So here's the problem: for NiPtGe2 (Pmc2_1), what strain along [001] under uniaxial stress gives a mean nearest-neighbour distance of 2.4230 Å, to within 0.0005 Å? We'll work it out with PBE calculations in VASP 6.6.1. Runs exist for -2, -1, 0, +1 and +2 %. Those are the only settings we can pick from.

Starting at 0 %, the result is 2.4257 Å. The current value is too high. It is known that stretching a crystal usually moves its atoms apart. Following that, the next setting is -1 %, with a result of 2.4232 Å. Since this is within the tolerance of the target value, there is no need for another run.